**Which of the point defects in crystals that contain nitrogen has the substitution energy we need**

Out of 11 point defects in crystals that contain nitrogen, we want the one with a substitution energy of 1.3 eV within 0.2 eV. The substitution energy comes from MACE-MPA-0 calculations in MACE 0.3.16, done candidate by candidate.

From earlier calculations we already know the change in volume per atom of every candidate. Here they are:

| candidate | crystal structure | defect | change in volume (%) |
|---|---|---|---|
| Ti4C3N | Pm-3m | O-doped, cell of 32 atoms | 0.1 |
| Sc2Al3InN6 | P31m | Ge-doped, cell of 36 atoms | 5.1 |
| AlGa2N3 | Immm | Ti-doped, cell of 30 atoms | 0.6 |
| Al4P3N | P-43m | C-doped, cell of 32 atoms | -3.5 |
| Hf3TaNb2N6 | P3m1 | Ti-doped, cell of 48 atoms | -0.7 |
| Zr2HfCN2 | P3m1 | H-doped, cell of 24 atoms | 0.2 |
| VMoN2 | P6_3/mmc | W-doped, cell of 32 atoms | 0.7 |
| Ge3Sn3N8 | P-6 | Bi-doped, cell of 28 atoms | 1.6 |
| HfTaNb4N6 | Amm2 | P-doped, cell of 24 atoms | 3.5 |
| MnCN2 | R-3m | P-doped, cell of 32 atoms | 2.8 |
| Li3N | P6/mmm | C-doped, +1% biaxial strain in the (0001) plane, cell of 32 atoms | 1.2 |

To pick candidates we lean on earlier results for point defects in crystals that contain nitrogen: those with a larger change in volume per atom mostly have a higher substitution energy.

First up is O-doped Ti4C3N, with a result of -2.0 eV. Below target, so we go to P-doped HfTaNb4N6, whose change in volume per atom is larger at 3.5 %. Result: 2.8 eV. From the two latest results, a straight line gives a change in volume per atom of roughly 2.4 %. Among those left, P-doped MnCN2 is nearest with 2.8 %, and its result is 2.0 eV. Drawing a straight line through the last two points, we expect the target near a change in volume per atom of 2.2 %. So we take Bi-doped Ge3Sn3N8 (1.6 %) and get 2.1 eV. With Bi-doped Ge3Sn3N8 we went further from the target instead of closer. The change in volume per atom clearly does not decide everything, but we continue. To bring the value down we choose a smaller change in volume per atom: W-doped VMoN2 has 0.7 % and gives 1.2 eV. This is close enough to the target of 1.3 eV, and the search ends with this crystal after five runs.